The biaxial strain in the (010) plane is sought at which Zn2SiGeN4 (Pc) has a minimum direct gap of 2.85 eV within 0.05 eV. Each run is a revPBE+D3(BJ) calculation in CP2K. Geometries come from a prior relaxation with PBEsol. The choice of setting is restricted to -3, -1.5, 0, +1.5 and +3 %.

First run: −1.5 %, with 3.11 eV. Too high, with no direction known from one run. A second run at +1.5 % gives 2.70 eV. By a straight line through the last two results, the target lies at about +0.4 %. Run at the nearest setting, 0 %: 2.94 eV. The search ends without a match. Settings 0 % and +1.5 % are neighbours whose results bracket 2.85 eV, yet both fall outside the tolerance. Closest is 0 %, at 2.94 eV, and a straight line between the two results meets the target near +0.6 %.